### Adjustment of pressure to meet a change in volume per atom specification for Cd6TeSe2S3 (P4/mmm)

Target: a change in volume per atom of -6.737 % for Cd6TeSe2S3 (P4/mmm), within 0.600 %. The setting varied is pressure, and the change in volume per atom is calculated with CHGNet 0.3.0 using the chgnet package. Runs are available only at 2, 4, 6 and 8 GPa.

At 6 GPa, the starting point, the result is -10.242 %.

Too low. With only one point the direction is unclear, so 2 GPa was tried next, giving -5.054 %.

On a linear estimate the target lies at about 3.3 GPa. Running at the nearest available setting, 4 GPa, yields -8.053 %.

Since the results for 2 GPa and 4 GPa enclose the target of -6.737 % and both lie outside the tolerance, no available setting works. Of the two, 4 GPa is closer, giving -8.053 %. A straight line between them meets the target near 3.1 GPa.